Finding the strain along [001] under uniaxial stress that gives MgSe (rock salt) the wanted density

The density of MgSe (rock salt) should come to 4.18 g/cm³, within 0.01 g/cm³. I searched for the strain along [001] under uniaxial stress that does this, using PBEsol in VASP 6.6.1. Keep in mind that the settings are limited to 0, +1.2, +2.4 and +3.6 %.

I started at 0 %. That gave 4.24 g/cm³. The value so far is too high. We know that stretching a crystal usually lowers its density. So I tried +1.2 % next. It gives 4.21 g/cm³. From the last two runs, a linear estimate gives roughly +2.4 %. So I ran +2.4 %, the nearest setting. That gave 4.18 g/cm³. This lies within the tolerance of the target. The search took three runs.